The target is an ionisation energy of 4.120 eV ± 0.100 eV. Among 14 films that contain scandium, candidates are calculated one by one using r2SCAN (VASP 6.6.1). The calculations used structures relaxed at the PBEsol level. For each candidate, the band gap is available from earlier calculations and is given in the table below.

| candidate | crystal structure | film | band gap (eV) |
|---|---|---|---|
| Sc4AlN5(110) | I4/mmm | 8.8 Å | 0.78 |
| YScN2(110) | P4/mmm | 7.0 Å | 0.50 |
| ScAl2InO6(010) | P2_1/c | 7.7 Å | 3.01 |
| Sc3AlInN5(010) | Cm | 8.9 Å | 1.98 |
| Y2ScAlO6(11-20) | P-6m2 | 7.0 Å | 3.70 |
| Y2Sc3N5(110) | I4/mmm | 9.3 Å | 0.46 |
| La2ScAlO6(11-20) | R-3 | 11.1 Å | 4.26 |
| ScInN2(110) | P4/mmm | 11.4 Å | 0.42 |
| Sc3Ga2N5(100) | C2/m | 18.0 Å | 1.16 |
| ScInSO(11-20) | – | 7 Å, O at the surface | 1.54 |
| Y2ScAlN4(010) | C2/m | 8.1 Å | 0.94 |
| ScCuSe2(110) | I-42d | 8.0 Å | 1.02 |
| Sc3AlN4(100) | I4/mmm | 4.4 Å | 1.32 |
| Sc5AlN6(10-10) | P31m | 5.4 Å | 1.24 |

Previous results for films that contain scandium establish a tendency for the ionisation energy to be higher where the band gap is larger. The search makes use of this. For ScInN2(110), the first candidate, the calculated ionisation energy is 3.859 eV. The last value lies below the target. Moving to a larger band gap, Sc4AlN5(110) (0.78 eV) is calculated, and 3.670 eV is obtained. Contrary to the rule, the result for Sc4AlN5(110) is further from the target. Band gap therefore does not fully control the result. With the value below the target, we moved to Sc5AlN6(10-10), whose band gap of 1.24 eV is larger, and found 3.125 eV. For Sc5AlN6(10-10), the deviation from the target increased against expectation. Band gap alone does not determine the outcome. Since the result falls short of the target, the next candidate should have a larger band gap. Sc3AlInN5(010) is chosen (1.98 eV), and 4.185 eV is obtained. The crystal therefore matches the target of 4.120 eV within tolerance, after four runs.